Search among crystals that contain selenium for a target minimum direct gap

Which of 9 crystals that contain selenium reaches a minimum direct gap of 0.495 eV? A deviation of up to 0.020 eV is accepted. The candidates are calculated one after the other, using r2SCAN+rVV10 in VASP. The geometries come from a prior relaxation with PBE. The table lists the known mean atomic mass of each candidate.

```
candidate         mean atomic mass (u)
K2SeBr6 (Fm-3m)                     71
GaCuSeS (Cc)                        61
Pb5Se3S2 (R-3m)                    134
Cd3SeS2 (P3m1)                      80
ScInSe3 (Cm)                        79
Zr3HfSe8 (P-42m)                    90
SnPb4SeS4 (I4mm)                   115
CdSnSe2 (R-3m)                      97
Ge5SnTe4Se2 (Cm)                    96
```

The choice of candidates relies on earlier results for crystals that contain selenium. There, the minimum direct gap mostly falls as the mean atomic mass rises. Those with a higher mean atomic mass mostly have a smaller minimum direct gap.

Run 1: ScInSe3. Result: 0.912 eV.

The last result is too high. A crystal with a higher mean atomic mass is next. This is CdSnSe2, with a mean atomic mass of 97 u. It gives 0.627 eV.

Since the value is too high, SnPb4SeS4 follows. Its mean atomic mass of 115 u is higher. The calculation gives 0.492 eV.

This crystal matches the target of 0.495 eV. The search is complete after three runs.